### BaSe (rock salt): band gap controlled by strain along [111] under uniaxial stress

Which strain along [111] under uniaxial stress gives BaSe (rock salt) a band gap of 1.817 eV, to within 0.005 eV? WC runs in FLEUR settle this. The geometries come from a prior relaxation with PBEsol. Runs are possible only at the following settings: -3, -2, -1 and 0 %.

The search starts at 0 %, which gives 1.846 eV. With the first run at the edge of the range already too high, the remaining candidates all lie on one side. The next is -1 %, with 1.815 eV. The result is close enough to 1.817 eV, and the search is complete after two runs. For exactly 1.817 eV, interpolation between runs gives about -0.94 %.